**Screening of crystals of two elements for a target bulk modulus**

Calculations with RPBE in GPAW are used to find, among 13 crystals of two elements, one with a bulk modulus of 133 GPa within 8 GPa. Each calculation treats a single candidate. Earlier calculations provide the mean nearest-neighbour distance for all candidates. These values are collected below.

```
candidate  structure  mean nearest-neighbour distance (Å)
Si3As4         P-43m                                 2.44
AlP        rock salt                                 2.55
GaP        rock salt                                 2.61
AlAs       rock salt                                 2.67
LaBi       rock salt                                 3.36
SiC        rock salt                                 2.04
GeC        rock salt                                 2.20
NiSi2       fluorite                                 2.38
ScN        rock salt                                 2.27
HfPt       CsCl type                                 2.91
TaC        rock salt                                 2.25
GaAs       rock salt                                 2.72
ScPt       CsCl type                                 2.88
```

Within crystals of two elements, those with a larger mean nearest-neighbour distance have in earlier results mostly shown a lower bulk modulus. The next candidate is chosen with this in mind.

The search begins with AlP. Its bulk modulus is 99 GPa. Being below the target, the result points to a crystal with a smaller mean nearest-neighbour distance. For NiSi2, with 2.38 Å, the calculation gives 138 GPa. Since this crystal matches the target of 133 GPa, the search concludes with it.